Using HSE06 in VASP 6.6.1, I calculate the ionisation energy of one candidate at a time, looking among 10 single layers for a value of 5.5 eV within 0.1 eV. Structures had been relaxed with PBE prior to these runs.

I start from the band gaps of the candidates, which earlier calculations provide:

```json
[
  {"candidate": "HgSnBr6", "band gap (eV)": 2.9},
  {"candidate": "CdBr2", "band gap (eV)": 4.5},
  {"candidate": "MnBr2", "band gap (eV)": 4.2},
  {"candidate": "MnCl2", "band gap (eV)": 4.8},
  {"candidate": "MgCdI4", "band gap (eV)": 3.3},
  {"candidate": "TlI", "band gap (eV)": 3.5},
  {"candidate": "CdI2", "band gap (eV)": 3.5},
  {"candidate": "GaCl3", "band gap (eV)": 5.3},
  {"candidate": "GeI2", "band gap (eV)": 2.8},
  {"candidate": "VReSe4", "band gap (eV)": 1.5}
]
```

For single layers, earlier results show band gap and ionisation energy mostly rising together: a larger band gap usually means a higher ionisation energy. I pick candidates accordingly.

Starting with MgCdI4, I obtain 7.1 eV. The result is above the target. Next is VReSe4, whose band gap is smaller at 1.5 eV. It gives 5.5 eV. That puts it within the tolerance of the target, so this is the crystal sought, found after two runs.